This search covers 9 crystals of two elements, and the aim is a volume per atom of 28.92 Å³ within 0.60 Å³. Candidates are calculated one by one with BLYP+D3 in GPAW.

The following table gives the mean atomic mass of each candidate, which is already known.

```
candidate  structure  mean atomic mass (u)
SiO2             R32                    20
SnS2       CdI2 type                    61
ZnO         wurtzite                    41
ZrSe2      CdI2 type                    83
SiC           P6_3mc                    20
MgB2          P6/mmm                    15
CdSe        wurtzite                    96
GaP         wurtzite                    50
MoP          WC type                    63
```

The choice draws on earlier results for crystals of two elements: those with a higher mean atomic mass mostly show a larger volume per atom.

The first candidate is ZnO, with a volume per atom of 12.27 Å³.

The value lies below the target, so the search turns to a higher mean atomic mass and takes CdSe, at 96 u. This gives 28.68 Å³.

This crystal is the one the search was looking for, found after two runs.